To find the biaxial strain in the plane normal to [001] at which Rh (fcc) has an energy above the undeformed crystal of 18 meV/atom (within 2 meV/atom), I ran r2SCAN calculations in the unnamed code. The set of possible settings is fixed: -3, -2.5, -2, -1.5, -1 and -0.5 %.

The first run, at -1.5 %, gives 9 meV/atom.

So far the value is too low. The next setting follows from the fact that the energy rises as the crystal is deformed further, which points to -2.5 %. Its result is 27 meV/atom.

The results at -2.5 % and -1.5 % fall on either side of the target, so -2 % was chosen between them. It gives 17 meV/atom.

That is within the tolerance, so the search stops here.